Tuning Al3GaAsP3 (R3m) to a target volume per atom by way of the strain along [0001] under uniaxial stress

Target: a volume per atom of 20.511 Å³ for Al3GaAsP3 (R3m), within 0.030 Å³, to be reached by adjusting the strain along [0001] under uniaxial stress. Runs use LDA in VASP. Calculations are available at -1.2, 0, +1.2 and +2.4 % and at no other settings.

First run at +2.4 % gives 20.887 Å³. Stretching a crystal usually gives it more volume. With the current value too high, that points to +1.2 %, which gives 20.739 Å³. By a straight line through the last two points, the target lies at about -0.6 %. The run at -1.2 %, the closest setting available, gives 20.452 Å³. With the target between the values at -1.2 % and +1.2 %, the run at 0 % gives 20.593 Å³. No setting meets the target of 20.511 Å³. The results of -1.2 % and 0 %, neighbouring settings, lie on either side of it, but neither is within the tolerance. Closest is -1.2 %, with 20.452 Å³. A straight line between the two results reaches 20.511 Å³ at about -0.7 %.

Full run list, in order:

```
strain (%)	volume per atom (Å³)
2.4	20.887
1.2	20.739
-1.2	20.452
0	20.593
```